Target: a minimum direct gap of 1.68 eV, within 0.02 eV, for CaMg2As2 (P-3m1). Setting varied: biaxial strain in the (0001) plane. Method: PBEsol in VASP 6.6.1. Calculations are available only at -0.8, 0, +0.8 and +1.6 %.

The first run, at 0 %, gives 1.58 eV. The value lies below the target. With one point the direction is unknown, so a second run follows at +1.6 %, giving 1.36 eV. Drawing a straight line through the last two points puts the target near -0.73 %. At -0.8 %, the nearest available setting, the value is 1.69 eV. This is within the tolerance, so the search ends.